### Search among crystals of space group I-4m2 for a target elastic constant C11

The aim was to find which of 12 crystals of space group I-4m2 had an elastic constant C11 of 214 GPa, within 10 GPa. The elastic constant C11 was calculated for one candidate at a time with MACE-MPA-0 in MACE 0.3.16. The table below lists the formation energy of the candidates, taken from earlier calculations.

```
candidate  formation energy (eV/atom)
FeCoPt2                       -0.1444
YTi2TaO8                      -3.1543
In3AsP2                       -0.2372
AlIn2AsP2                     -0.3432
YSc2InN4                      -1.3084
Hf2Ti2CN                      -0.9515
MnFeNi2                       -0.0258
TaSi2BiO8                     -2.5315
In3SbAs2                      -0.1913
FeCoNi2                       -0.0331
FeCoPd2                       -0.0032
NbAl2Ir                       -0.4884
```

The choice of the next candidate was guided by earlier results for crystals of space group I-4m2: in these, a higher formation energy was mostly found together with a lower elastic constant C11. The search started from TaSi2BiO8, which gave 316 GPa. The value exceeded the target, so the search moved to a higher formation energy, taking YSc2InN4 (-1.3084 eV/atom). It gave 343 GPa. For YSc2InN4, the value moved the wrong way despite the rule of thumb, which showed that the formation energy was not the only factor. The search was continued. Being too high, this pointed to a crystal with a higher formation energy. The choice was FeCoPd2, with -0.0032 eV/atom, and it gave 207 GPa. This crystal met the target of 214 GPa and was therefore the one sought.